For InBSbP (R3m), the pressure is varied until the maximum zone-centre phonon frequency without LO shift lies within 2 cm⁻¹ of 707 cm⁻¹. The maximum zone-centre phonon frequency without LO shift at each setting is calculated with PBE+D3(BJ) in CP2K. Runs are available only at 0, 1.5, 3 and 6 GPa.

We begin at 0 GPa and obtain 685 cm⁻¹. The first result, obtained at the outermost setting, is under the target. All remaining settings therefore lie in one direction, and the next run, with 1.5 GPa, gives 696 cm⁻¹. The last two results, joined by a straight line, point to about 3.0 GPa. We run the nearest available setting, 3 GPa, and obtain 707 cm⁻¹. This meets the target of 707 cm⁻¹ within the allowed deviation. No further runs are needed.